## Search over share of Pt replaced by Ru for a chosen density of Pt (fcc)

The aim is to find the share of Pt replaced by Ru that brings the density of Pt (fcc) to 15.3 g/cm³, with a tolerance of 0.5 g/cm³. Runs were done with PBEsol in VASP. Runs can only be performed at the following settings: 0, 25, 50, 75 and 100 %.

The initial run was done at 25 % and yields 19.5 g/cm³. As the result is too high and the direction is not yet clear from one point, 50 % was tried as well. This gives 17.4 g/cm³. A linear estimate from the last two runs puts the target at about 75 %. The closest setting available, 75 %, was used and gives 15.1 g/cm³. This falls within the tolerance, so the search is complete after three runs.